Which of 12 films that contain iodine has a band gap of 4.295 eV, within 0.100 eV? The band gap is calculated for one candidate at a time with r2SCAN in VASP 6.6.1.

For each candidate, the mean nearest-neighbour distance is already known from previous calculations:

```
candidate      crystal structure    film  mean nearest-neighbour distance (Å)
SrZrPI(11-20)                R3m   6.0 Å                               2.7766
Cs2ZrI6(111)               Fm-3m  13.3 Å                               3.1394
Rb2ICl(110)               P4/mmm  11.7 Å                               3.4669
Cs2PdI6(100)              I4/mmm   8.9 Å                               2.9707
Cs2PtI6(111)               Fm-3m   6.5 Å                               2.9772
Cd2PI(11-20)                P3m1   8.7 Å                               2.5786
CaI2(001)                   Pnnm  11.4 Å                               3.0671
NaI(001)               rock salt  12.8 Å                               3.1847
Cu2HgI4(101)               I-42m  16.2 Å                               2.6010
Rb2PtI6(111)               Fm-3m  12.9 Å                               2.9589
CsI3(001)                   Pnma  15.7 Å                               3.1541
BiSI(010)                   Pnma   6.3 Å                               2.7032
```

Among films that contain iodine, a larger mean nearest-neighbour distance has mostly gone with a larger band gap in earlier results, and the search uses this. Starting with BiSI(010), we obtain a band gap of 1.776 eV. The result is below the target. We turn to CsI3(001), whose mean nearest-neighbour distance is larger at 3.1541 Å, and obtain 2.173 eV. Too low. The next candidate should have a larger mean nearest-neighbour distance, so we take Rb2ICl(110) (3.4669 Å). Its result is 4.281 eV. With a value this close to the target of 4.295 eV, this crystal is the answer, found after three runs.